At which biaxial strain in the (001) plane does the minimum optical phonon frequency of Na3ClO (Pm-3m) reach 65.6 cm⁻¹, within 0.5 cm⁻¹? PBEsol calculations in GPAW answer this. The entries for this crystal cover 0, +0.5, +1 and +1.5 % and no other settings.

The first run, at 0 %, gives 72.6 cm⁻¹. Because the first run, at the end of the range, gave too high a value, all remaining candidates lie on one side. The next is +0.5 %, with a result of 69.1 cm⁻¹.

A straight line through the last two runs reaches the target at about +1.00 %. The nearest available setting, +1 %, gives 65.4 cm⁻¹. This is within the tolerance of the target, and the search ends after three runs.